## Controlling the lattice parameter c of Si3Ge3N8 (R-3m) with the share of Ge replaced by Zr: a worked exercise

Exercise: find the share of Ge replaced by Zr for which the lattice parameter c of Si3Ge3N8 (R-3m) equals 14.80 Å to within 0.02 Å. We use MACE-MPA-0, as implemented in MACE 0.3.16. The allowed settings are 0, 33.3, 66.7 and 100 %, and no others.

A first calculation at 100 % yields 14.86 Å. The first setting lies at the end of the range. Its value is too high. So the search continues on the one side that is left, with 33.3 %. This gives 14.41 Å. The target is enclosed by the runs at 33.3 % and 100 %. A run at 66.7 %, inside this range, gives 14.77 Å. The settings 66.7 % and 100 % are neighbours. The target 14.80 Å lies between their results. Neither result is within the tolerance, however. The closer of the two is 66.7 %, with 14.77 Å. A straight line between the two results reaches the target at about 78 %.